Question: which of the 8 crystals that contain nickel has a Fermi velocity of 7.064 ×10⁵ m/s, within 0.100 ×10⁵ m/s? The Fermi velocity is calculated with TPSS in Quantum ESPRESSO 7.5, one candidate at a time. Before these calculations, the structures had been relaxed with PBE.

The table gives the known mean atomic mass of each candidate.

```
candidate	mean atomic mass (u)
NiSi (NiAs type)	43.39
NiPt (P4/mmm)	126.89
Zn2NiPd (P4/mmm)	73.97
FeNiPt2 (P4/mmm)	126.17
NiSi (CsCl type)	43.39
La2CoNi (R3m)	98.86
NiSi (P6_3/mmc)	43.39
NiSi (rock salt)	43.39
```

Among crystals that contain nickel, a higher mean atomic mass has mostly gone with a lower Fermi velocity in earlier results. The choice of candidate follows this trend. For FeNiPt2, the first candidate, the Fermi velocity is 3.990 ×10⁵ m/s. Below the target, so the choice moves to a lower mean atomic mass. Zn2NiPd (73.97 u) gives 5.855 ×10⁵ m/s. Since the last result is too low, the next candidate has a lower mean atomic mass: NiSi (NiAs type), at 43.39 u, giving 6.965 ×10⁵ m/s. 6.965 ×10⁵ m/s for NiSi (NiAs type) is within the tolerance. Search finished after three runs.